Question: which of 12 crystals of four elements has a band gap of 0.88 eV, within 0.10 eV? Band gap was calculated one candidate at a time with PBE+D3(BJ) in GPAW. Geometries come from an earlier relaxation with LDA. Known beforehand for each candidate is its mean atomic mass:

| candidate | structure | mean atomic mass (u) |
|---|---|---|
| AlInAsP | R3m | 61.9 |
| Na4SeSO8 | F222 | 23.6 |
| Al6SbAs3N2 | P3m1 | 44.7 |
| MgZn2CdO4 | P-4m2 | 41.4 |
| GaInSbAs | R3m | 95.3 |
| GaInAsN | P3m1 | 68.4 |
| LiLaSn2O6 | Pmm2 | 47.9 |
| ZnCdHgS3 | Imm2 | 79.1 |
| Rb2LiBiCl6 | P4/mmm | 60.0 |
| Mg4TeSe2S | Amm2 | 51.9 |
| Zn2SiGeN4 | P2_1 | 35.9 |
| Al3Ga5As5P3 | P3m1 | 56.1 |

In crystals of four elements, the mean atomic mass and band gap have mostly moved in opposite directions in earlier results: a higher mean atomic mass, a smaller band gap. That is used to pick the next candidate. The calculated band gap of Al6SbAs3N2, the first candidate, is 0.00 eV. Below target, so the next candidate has a lower mean atomic mass: Zn2SiGeN4 at 35.9 u. It gives 2.88 eV. Fitting a line through the last two results gives a mean atomic mass of roughly 42.0 u. Of the remaining crystals, MgZn2CdO4 comes closest with 41.4 u, and gives 0.82 eV. That is close enough to 0.88 eV to be within the tolerance, so this crystal is the one sought.